The target is a density of 13.97 g/cm³ for ScIr2 (cubic Laves), to within 0.02 g/cm³. The setting varied is biaxial strain in the (110) plane, and each run uses MACE-MPA-0 in MACE. The data cover the settings -0.8, 0, +0.8 and +1.6 % and no others.

Starting at 0 % yields 14.18 g/cm³. Given that stretching a crystal usually lowers its density, and that the present result is too high, the search continues with +1.6 %. The value there is 13.96 g/cm³. With that, the result lies within the tolerance, and the search stops after two runs.